### Choosing the biaxial strain in the (001) plane that gives Si2GeSn3N8 (Pm) a target volume per atom

The aim is to find the biaxial strain in the (001) plane at which the volume per atom of Si2GeSn3N8 (Pm) reaches 14.179 Å³ within 0.020 Å³. Each run uses PBE in Quantum ESPRESSO. Only the settings -0.75, 0, +0.75 and +1.5 % are available for calculation.

The first run, at 0 %, gives 13.938 Å³.

The search has so far given a value that is too low. We used the fact that stretching a crystal usually gives it more volume to choose the next setting. That setting is +1.5 %. The result is 14.184 Å³.

The target is met within the tolerance. The search ends with this run.

Exactly 14.179 Å³ corresponds to about +1.470 % when interpolated between the runs.